For Mg (hcp), the pressure is sought at which the volume per atom equals 22.3 Å³ to within 0.1 Å³. Each run uses MEAM in LAMMPS. The available settings are limited to 0, 0.5, 1 and 2 GPa.

The first run, at 2 GPa, gives 22.1 Å³. It is known that pressure lowers the volume per atom. With the value so far too low, the search moves to 0.5 GPa, which yields 22.9 Å³. The target lies between the results at 0.5 GPa and 2 GPa, so the next run is at 1 GPa, between the two. It gives 22.6 Å³. Since 22.3 Å³ falls between the results for the neighbouring settings 1 GPa and 2 GPa, and neither result is within the tolerance, no setting is accepted. The closest is 2 GPa, with 22.1 Å³. A straight line through both results meets the target at about 1.60 GPa.